The task is to find, among 11 films with (11-20) faces that contain oxygen, one with an electron affinity of 2.93 eV within 0.10 eV. Each candidate is calculated in turn with LDA in CP2K 2026.2. The crystal structures were relaxed beforehand with another method, PBEsol.

Known band gaps of the candidates, from earlier calculations, are listed below.

```json
[
  {"candidate": "Zn3CdO4(11-20)", "crystal structure": "P3m1", "film": "6.6 Å", "band gap (eV)": 1.10},
  {"candidate": "YScO3(11-20)", "crystal structure": "R3c", "film": "5.5 Å", "band gap (eV)": 3.34},
  {"candidate": "PbSbAsO6(11-20)", "crystal structure": "P312", "film": "10.3 Å", "band gap (eV)": 2.34},
  {"candidate": "Mg3ZnO4(11-20)", "crystal structure": "R-3m", "film": "4.5 Å", "band gap (eV)": 0.44},
  {"candidate": "YAlO3(11-20)", "crystal structure": "R-3c", "film": "7.9 Å", "band gap (eV)": 3.91},
  {"candidate": "ScZnInO4(11-20)", "crystal structure": "R3m", "film": "8.5 Å", "band gap (eV)": 1.82},
  {"candidate": "TiAlBi2O6(11-20)", "crystal structure": "R-3", "film": "11.1 Å", "band gap (eV)": 0.99},
  {"candidate": "ZnGeO3(11-20)", "crystal structure": "R-3", "film": "5.0 Å", "band gap (eV)": 1.97},
  {"candidate": "MgZnO2(11-20)", "crystal structure": "P3m1", "film": "9.8 Å", "band gap (eV)": 1.97},
  {"candidate": "AlInO3(11-20)", "crystal structure": "R3c", "film": "10.3 Å", "band gap (eV)": 1.75},
  {"candidate": "MgPbO3(11-20)", "crystal structure": "R3c", "film": "8.1 Å", "band gap (eV)": 0.65}
]
```

Earlier results for films with (11-20) faces that contain oxygen show that those with a larger band gap mostly have a smaller electron affinity. This guides the choice of the next candidate. For Zn3CdO4(11-20), the first candidate, the calculation gives 5.23 eV. That is too high, so a crystal with a larger band gap comes next: YAlO3(11-20), with a band gap of 3.91 eV. It gives 2.91 eV. This is the crystal that was looked for, so the search ends here.